Which biaxial strain in the (001) plane gives GaSb (zinc blende) a longitudinal speed of sound of 4.153 km/s, to within 0.009 km/s? We find out by calculating with PBEsol in Quantum ESPRESSO. Here the calculations cover -2.4, -1.2, 0, +1.2 and +2.4 % and no other settings.

We start at +1.2 % and get 4.040 km/s.
We need a higher value but can't tell the direction from one run, so we check −1.2 %. It gives 4.136 km/s.
The last step helps but doesn't reach the target, so we continue to −2.4 %. That gives 4.180 km/s.
We end up stuck between −2.4 % and −1.2 %. They are neighbours, and 4.153 km/s lies between their results, yet neither is within the tolerance. −1.2 % comes closest with 4.136 km/s. A straight line between the two puts the target at roughly −1.7 %.